We want to find the biaxial strain in the (10-10) plane that brings the strain normal to the plane of Ti (hcp) to -2.2 %, with a tolerance of 0.2 %, using AM05 calculations in VASP 6.6.1. In this exercise the calculations can be carried out only at the settings -2.4, -1.2, +1.2 and +2.4 %, so the answer must be chosen from among these values.

At -1.2 %, the starting point, the result is 1.2 %.

At this stage the value is too high. It is known that a crystal that is stretched in a plane usually gets thinner across it, and so the setting +2.4 % should bring the value closer to the target. The run gives -2.1 %. That is close enough to -2.2 % to meet the tolerance, and the search is therefore finished.